The question was at which biaxial strain in its plane the minimum direct gap of GeTe (single layer) comes to 0.96 eV, within 0.02 eV. I answered it by calculations with SCAN in VASP. The crystal structures had been relaxed beforehand with PBEsol. Please keep in mind that the runs are restricted to -1.5, 0, +1.5 and +3 %.

I began at 0 %, which gave 0.75 eV. This value is too low. As one run does not show which way to go, I tried -1.5 % next, which gave 0.49 eV. A linear estimate from the last two runs places the target at about +1.2 %. I ran the nearest available setting, +1.5 %, and obtained 0.85 eV. Drawing a straight line through the last two results, one arrives at about +2.4 %. The closest setting available is +3 %, and it gave 0.95 eV. As this is within the tolerance, no further runs were needed. The search took four runs in total.